**Finding the biaxial strain in the (001) plane that sets the mean nearest-neighbour distance of Fe2Co3Ni2Pt (Pmmm)**

This search looks for the biaxial strain in the (001) plane at which Fe2Co3Ni2Pt (Pmmm) has a mean nearest-neighbour distance of 2.4653 Å, within 0.0006 Å. Each run uses PBEsol in the unnamed code. Runs are available only at -3, -2, -1 and 0 %.

The first setting is −3 %. It gives 2.4560 Å. The last result was too low. The next setting was chosen on the side indicated by a known effect. That effect is that stretching a crystal usually moves its atoms apart. With −2 %, the value is 2.4615 Å. A linear estimate from the last two runs puts the target near −1.3 %. The closest setting is −1 %, which gives 2.4650 Å. The target of 2.4653 Å is reached within the tolerance. The search ends here after three runs.